This study identifies, by calculation, the biaxial strain in the (0001) plane required for the volume per atom of WMoSe2S2 (P-6m2) to equal 18.051 Å³ within 0.070 Å³. All runs use PBE+D3(BJ) as implemented in GPAW. Runs are available exclusively at -4.5, -3, -1.5 and 0 %, and no intermediate settings were examined.

A first run is performed at 0 % and gives 18.491 Å³. The present value is too high. Because stretching a crystal usually gives it more volume, the appropriate next setting is −3 %, and this yields 17.586 Å³. A linear estimate based on the last two runs places the target near −1.5 %. The closest setting available is −1.5 %, which yields 18.031 Å³. Agreement with 18.051 Å³ is thus achieved within the tolerance, concluding the search after three runs.